Searching over pressure for a target density in V3Sn (P6_3/mmc)

For V3Sn (P6_3/mmc), we look for the pressure that gives a density of 7.51 g/cm³ (within 0.02 g/cm³). Calculations with r2SCAN in VASP will tell us. The answer must come from the settings we can actually run. Those are 0, 2, 4 and 8 GPa, and only those.

We start at 0 GPa. The result is 7.32 g/cm³. We are too low at the moment. Recall that pressure raises the density. This points us to 2 GPa, which gives 7.41 g/cm³. A linear estimate from the last two runs puts the target near 4.2 GPa. We take the closest setting we have, 4 GPa. The result is 7.51 g/cm³. The search ends here. 7.51 g/cm³ at 4 GPa meets the target of 7.51 g/cm³.